## Search over biaxial strain in the (0001) plane for a target density in ZrRuN2 (R-3m)

The following runs, performed with PBE in VASP, seek the biaxial strain in the (0001) plane that brings the density of ZrRuN2 (R-3m) to 8.761 g/cm³, with a tolerance of 0.020 g/cm³. Calculations are available only at the following settings: -2, -1, 0, +1 and +2 %.

The first run, at 0 %, gives 8.553 g/cm³.

So far the result is too low. It is known that stretching a crystal usually lowers its density. The search therefore moves to -1 %, which yields 8.657 g/cm³.

Linear estimation from the two latest results suggests a setting of about -2.0 %. The nearest one available, -2 %, returns 8.761 g/cm³.

This is close enough to the target of 8.761 g/cm³ to satisfy the tolerance. The search therefore ends, having required three runs.